At what strain along [0001] under uniaxial stress does the density of Au5Sn (R32) reach 16.94 g/cm³, to within 0.01 g/cm³? We answer this with calculations using PBEsol in the unnamed code. The set of available settings is limited to 0, +0.8, +1.6 and +2.4 %.

The first run, at +0.8 %, gives 17.04 g/cm³. The current value is too high, and stretching a crystal usually lowers its density. This points towards +1.6 %, where the result is 17.00 g/cm³. A linear estimate from the last two runs puts the target at about +2.80 %. The nearest setting we can use is +2.4 %, giving 16.94 g/cm³. As this falls within the tolerance, we stop the search, having made three runs in total.

The table below lists every run described above, in the order in which they were carried out.

| strain (%) | density (g/cm³) |
|---|---|
| 0.8 | 17.04 |
| 1.6 | 17.00 |
| 2.4 | 16.94 |